### Screening crystals of space group P6/mmm for a target elastic constant C11

The question is which of 12 crystals of space group P6/mmm reaches an elastic constant C11 of 145.09 GPa within 6.00 GPa. Calculations with PET-OMat-S in UPET address one candidate at a time. The formation energy of each candidate is known from earlier calculations:

| candidate | formation energy (eV/atom) |
|---|---|
| IrSn | -0.14 |
| CaLi9Co2 | 0.22 |
| CaHfPd10 | -0.30 |
| CaHfPt10 | -0.45 |
| LuCo5 | -0.13 |
| YAl3Ag2 | -0.30 |
| VCo6Ge6 | -0.20 |
| TiFe6Si6 | -0.46 |
| CaHfNi10 | -0.19 |
| YRu3Pb2 | 0.30 |
| LiCu2 | 0.01 |
| SmNi2Si3 | -0.61 |

Earlier results for crystals of space group P6/mmm show that those with a higher formation energy mostly have a lower elastic constant C11. This guides the choice of candidates.

The search begins with TiFe6Si6, which gives 273.41 GPa.

Above target. LiCu2, whose formation energy is higher at 0.01 eV/atom, gives 141.78 GPa.

This is the crystal that was sought. The search ends.